Goal: a band gap of 4.2 eV, within 0.2 eV, among 9 crystals that contain beryllium. Candidates are calculated singly with PBE in VASP. From earlier calculations, the candidates have the following formation energies:

```
candidate           formation energy (eV/atom)
CaTiBePb2 (P4/nmm)                        0.03
RbBe2BO3F2 (R32)                         -2.85
Zn2BeHgS4 (P3m1)                         -0.61
LiBe2SiGe (P4/nmm)                        0.03
MgBeSe4 (P2_1/c)                         -0.53
SrBe3O4 (P-62c)                          -2.77
Zn6BeCdS8 (P-42m)                        -0.80
BeCu3O4 (Cm)                             -0.96
BeCd2TeSe2 (P3m1)                        -0.53
```

For crystals that contain beryllium, earlier results link formation energy and band gap: where the formation energy is higher, the band gap is mostly smaller. This trend guides the choice. The calculation for RbBe2BO3F2, the first candidate, gives 5.9 eV. The result is too high. With a higher formation energy of -2.77 eV/atom, SrBe3O4 is next and gives 4.1 eV. This is the crystal sought. It was found after two runs.